## A search over the biaxial strain in the (001) plane for a chosen minimum direct gap of GaAlAs2 (P-4m2)

At which biaxial strain in the (001) plane does the minimum direct gap of GaAlAs2 (P-4m2) reach 2.04 eV, within 0.01 eV? We answer this with a series of HSE06@PBE calculations in GPAW 26.7.0. All structures had previously been relaxed with PBEsol, a different method from the one used for the properties. Because the runs could be performed only at -4.5, -3, -1.5 and 0 %, the search for the wanted value is restricted to these settings.

The search opens with a run at 0 %, which gives 1.90 eV. With the first run at a limit of the range and its value too low, the search could move in one direction only. It turned next to -3 %, and the result was 2.12 eV. A straight line through the last two runs reaches the target at about -1.9 %. The nearest available setting is -1.5 %, which gives 2.04 eV. The value is therefore acceptable, and the search concludes after three runs in total.